Finding the biaxial strain in the (0001) plane at which Al2AsP (R3m) reaches a target density

We want a density of 3.16 g/cm³ for Al2AsP (R3m), within 0.01 g/cm³. The setting to change is the biaxial strain in the (0001) plane. All runs are LDA calculations in CP2K. Only a fixed set of settings can be used. These are -1, -0.5, 0, +0.5 and +1 %.

The first run, at 0 %, gives 3.14 g/cm³.

From physics we know that stretching a crystal usually lowers its density. The current value is too low, so we move to -0.5 %. The result is 3.16 g/cm³.

This is close enough to 3.16 g/cm³. The search ends after two runs.